This entry searches 12 crystals of two elements for one with a mean nearest-neighbour distance of 2.5263 Å, within 0.0500 Å. Candidates are calculated one by one with revPBE+D3 in SIESTA.

Known mean atomic mass for each candidate:

| candidate | mean atomic mass (u) |
|---|---|
| LaCl3 (P6_3/m) | 61 |
| LaBr3 (P6_3/m) | 95 |
| GeO2 (Pbcn) | 35 |
| HgTe (wurtzite) | 164 |
| BiI (C2/m) | 168 |
| Sb2Te3 (R-3m) | 125 |
| ZnS (P6_3mc) | 49 |
| MgI2 (R-3m) | 93 |
| ZnF2 (Pbcn) | 34 |
| HgSe (wurtzite) | 140 |
| GeO2 (rutile) | 35 |
| CdS (zinc blende) | 72 |

Earlier results for crystals of two elements show that a higher mean atomic mass mostly goes with a larger mean nearest-neighbour distance. This guides the choice.

1. Starting with Sb2Te3 gives a mean nearest-neighbour distance of 3.0714 Å.
2. Too high. Next is a crystal with a lower mean atomic mass, CdS at 72 u. Result: 2.5191 Å.

This is the one that was looked for, with the target of 2.5263 Å met.